Among 15 crystals that contain nickel, the aim was a density of 12.11 g/cm³ to within 0.30 g/cm³. Each candidate was calculated in turn with LDA in the unnamed code.

Below is the mean atomic mass of each candidate, which was known before the search.

```
candidate,structure,mean atomic mass (u)
HfNi5,F-43m,79
AlNi,CsCl type,43
CdNiO2,P3m1,51
NiIr,R-3m,125
Fe3NiPtRu,P3m1,87
NiPdSiGe,Pm,66
CoNiSi,half-Heusler,49
Fe2NiPt,Cmmm,91
Co4Ni3Cu,Pmmm,59
Co3Ni4Sn4,P3m1,81
SrTaNiAs2,I-4m2,95
Co3Ni4Si4,P3m1,48
NiCu7Ag2Ir2,Pmm2,92
SrVNiAs2,I-4m2,69
Co3Ni4Ge4,P3m1,64
```

In earlier results for crystals that contain nickel, the density was mostly higher when the mean atomic mass was higher. The candidates were chosen with this in mind.

The first candidate was HfNi5, with a density of 11.33 g/cm³. This was too low, so the next candidate had a higher mean atomic mass: Fe3NiPtRu, at 87 u. It gave 12.30 g/cm³. It met the target of 12.11 g/cm³, so no further crystals were examined.